**Searching among crystals that contain lutetium for a chosen bulk modulus**

Which of 12 crystals that contain lutetium has a bulk modulus of 198.0 GPa, within 5.0 GPa? Calculations with LDA in GPAW, one candidate at a time, can find out. Each candidate's volume per atom has been calculated before, and the values are listed below.

```
candidate,structure,volume per atom (Å³)
LuBSe3,R-3c,22.85
LuZn,CsCl type,19.28
LuYV2O8,I-4m2,12.41
LuTiRu2,Heusler,15.39
LuB6,Pm-3m,9.27
LuHgSn,half-Heusler,25.02
LaLuV2O8,I-4m2,13.31
Lu2VPO8,I-4m2,11.68
LuB2,P6/mmm,10.59
LuZnSn,half-Heusler,21.16
LuPdSb,half-Heusler,21.50
LuPd3,Cu3Au type,15.74
```

Earlier results for crystals that contain lutetium show that those with a larger volume per atom mostly have a lower bulk modulus, which helps guide the choice.

First up is LuPd3, with a result of 174.6 GPa. Below the target, then. Next in line is LaLuV2O8, chosen for its smaller volume per atom of 13.31 Å³, and it gives 141.0 GPa. Against expectation, LaLuV2O8 lands further from the target. Clearly volume per atom alone does not decide the outcome, and the search continues. Since the value is below the target, LuB2 follows, its volume per atom of 10.59 Å³ being smaller. It returns 200.4 GPa. That matches the target of 198.0 GPa, so this crystal is the one sought.